Search among films with (100) faces for a set ionisation energy

This memo tracks a search over 12 films with (100) faces. Target ionisation energy: 5.71 eV, within 0.09 eV. Runs use PBE+D4 in VASP 6.6.1, one crystal at a time. Before these calculations, the structures were relaxed with PBE.

From earlier calculations, the band gap of every candidate is known. It is listed below.

```
candidate       crystal structure                    film  band gap (eV)
KAlHF3(100)                     –   7 Å, H at the surface           5.58
KAlClF3(100)                    –  7 Å, Cl at the surface           5.13
CaMgH4(100)                P2_1/m                   5.8 Å           2.80
KAlBrF3(100)                    –  7 Å, Br at the surface           4.44
In2Se3(100)                  Imm2                  10.4 Å           1.12
KAlF4(100)                      –   7 Å, F at the surface           6.37
MgSiO3(100)                  C2/m                  18.8 Å           4.38
Zn2CdSeS2(100)               Imm2                   4.0 Å           2.31
Ga2O3(100)                   C2/m                  18.2 Å           1.98
Al2O3(100)                   C2/m                  17.4 Å           4.29
Mg5TeSe3S(100)               Imm2                   8.6 Å           2.02
InHO2(100)                 Pmn2_1                  16.7 Å           1.52
```

In earlier results for films with (100) faces, band gap and ionisation energy mostly rise together. A larger band gap points to a higher ionisation energy. The next candidate is picked on that basis.

1. Start: InHO2(100), with an ionisation energy of 6.41 eV.
2. Too high. We choose In2Se3(100), with a smaller band gap of 1.12 eV. It gives 5.65 eV.

That matches the target of 5.71 eV. This is the crystal sought.